Search over biaxial strain in the (0001) plane for a chosen volume per atom of Li4CuAuSb2 (R3m)

Calculations with PBEsol in VASP 6.6.1 were used to find at which biaxial strain in the (0001) plane the volume per atom of Li4CuAuSb2 (R3m) came to 17.1 Å³, within 0.1 Å³. Calculations could be carried out only at 0, +1, +2 and +3 %.

At +1 %, the starting point, the result was 16.5 Å³. The result up to this point was too low. Because stretching a crystal usually gives it more volume, the setting was changed to +3 %. This gave 17.1 Å³. This met the tolerance, and the search stopped after two runs.